**Search among crystals of space group Pm for a given formation energy**

The task is to find which of 15 crystals of space group Pm has a formation energy of -0.990 eV/atom, within 0.070 eV/atom. The formation energy is calculated for one candidate at a time with r2SCAN+rVV10 in the unnamed plane-wave code.

For each candidate, the volume per atom is available from earlier work and is summarised here.

\begin{tabular}{lr}
\hline
candidate & volume per atom (Å³) \\
\hline
WMoSeS3 & 18.7 \\
Co3Mo3Si2GeSn & 14.4 \\
ZnSnS2 & 25.5 \\
GeSnSeS & 24.2 \\
Pb4Te2SeS & 31.9 \\
Al4Si4TeS3 & 23.1 \\
W2Mo2Te7Se & 25.5 \\
AlGa2As2P & 21.8 \\
CrMo3O12 & 12.1 \\
MoSnSeS3 & 22.0 \\
Ge4Te2SeS & 25.6 \\
Bi3SbTe6 & 34.5 \\
Cr3WO12 & 11.7 \\
CrMoSO5 & 16.7 \\
Sn4Te2SeS & 29.4 \\
\hline
\end{tabular}

In earlier work on crystals of space group Pm, crystals with a larger volume per atom have mostly shown a higher formation energy. The next candidate is chosen with this in mind.

1. For GeSnSeS, the first candidate, the calculation gave -0.386 eV/atom.
2. As the value is too high, the search moved to a smaller volume per atom, choosing WMoSeS3 (18.7 Å³). The calculation gave -0.946 eV/atom.

This identifies the crystal in question, and no further candidates were examined.